**Finding the pressure for a target density in HfTa3Si4 (Pmmm)**

The goal is a density of 11.563 g/cm³ for HfTa3Si4 (Pmmm), within 0.060 g/cm³. The setting varied is the pressure. Calculations use PBEsol in the unnamed plane-wave code. Calculations are restricted to the settings 0, 5, 10 and 20 GPa.

The search starts at 0 GPa. The result is 10.976 g/cm³. The current value is too low. It is known that pressure raises the density. The search therefore moves to 5 GPa, which gives 11.283 g/cm³.

The last two results define a straight line. This line meets the target at about 9.6 GPa. The next run uses the nearest setting, 10 GPa, and gives 11.567 g/cm³. The target of 11.563 g/cm³ is reached within the tolerance. The search stops after three runs.